Using N12 in VASP 6.6.1, I look for the biaxial strain in the (001) plane at which SrSnO3 (I4/mcm) reaches a minimum direct gap of 1.52 eV, within 0.05 eV. I can run calculations only at the following settings: -3, -1.5, 0, +1.5 and +3 %.

Starting at +1.5 %, I get 1.76 eV.

That is too high, and one run does not show which way to go, so I try -1.5 %. It gives 2.26 eV.

The linear estimate from the last two runs is about +2.9 %. I run the closest setting, +3 %, and get 1.52 eV.

This meets the target within the tolerance, which ends the search after three runs.

The table below lists every run described above, in the order I made them.

| strain (%) | minimum direct gap (eV) |
|---|---|
| 1.5 | 1.76 |
| -1.5 | 2.26 |
| 3 | 1.52 |